The question addressed was at what thickness of a film with (001) faces the electron affinity of LiH (rock salt) would be 1.62 eV, with a tolerance of 0.01 eV. It was answered by a series of rSCAN calculations in GPAW. No settings other than 4, 10.1, 16.1 and 22.1 Å could be used for the runs.

The search began at 22.1 Å, where the result was 1.56 eV. Because the opening run sat at an extreme of the range and its result fell short of the target, the search continued from the one side left open. Setting 16.1 Å was tried next and yielded 1.57 eV. Since the last step had not gone far enough, the next run was made beyond it, at 10.1 Å, yielding 1.62 eV. The value was within the tolerance, so the search concluded after three runs.